Calculations with rev-vdW-DF2 in VASP 6.6.1 are made one candidate at a time to find which of 11 crystals that contain germanium has an extinction coefficient at 193 nm of 1.46, within 0.05.

For each candidate, the band gap from previous calculations is given in the table below.

```
candidate  structure  band gap (eV)
Ge3SnO6           R3          2.939
HgGeSe          P3m1          0.000
PdGeO3          C2/m          0.583
Ge2O3            R-3          2.978
GePb5O8          P-1          2.100
PdGeTe3         C2/m          0.000
GeSn3O6           R3          2.575
Sc2Ge2O5       P-3m1          1.008
ZnGeSe          P3m1          0.000
GeH4            C2/c          1.502
In2Ge2O5       P-3m1          0.313
```

The choice of candidates follows a trend seen in earlier results for crystals that contain germanium, where a larger band gap mostly goes with a lower extinction coefficient at 193 nm. The calculation for PdGeO3, chosen first, gives an extinction coefficient at 193 nm of 0.97. The result is too low. The next candidate, HgGeSe, has a smaller band gap (0.000 eV) and gives 1.78. Drawing a straight line through the two latest results gives a band gap of roughly 0.230 eV. Among the candidates left, In2Ge2O5 (0.313 eV) is closest and gives 1.43. This lies inside the tolerance, which identifies this crystal as the one sought.